For GaInSeS (P-6m2), the biaxial strain in the (0001) plane is varied until the minimum direct gap comes to 0.61 eV within 0.04 eV, with each run calculated by r2SCAN+rVV10 in VASP 6.6.1. As input, the calculations used structures previously relaxed with PBE+D3(BJ). The available settings are -2, -1, 0, +1 and +2 %, and runs at settings in between are not possible.

The search begins at 0 %, which gives 1.00 eV. Next comes -1 %, because the value is too high and one run alone does not tell which way to go. This gives 1.20 eV. Following a linear estimate from the last two results, the target lies near +2.0 %, so the next run is at +2 %. It gives 0.61 eV. Here the result falls within the tolerance around the target 0.61 eV, and the search ends.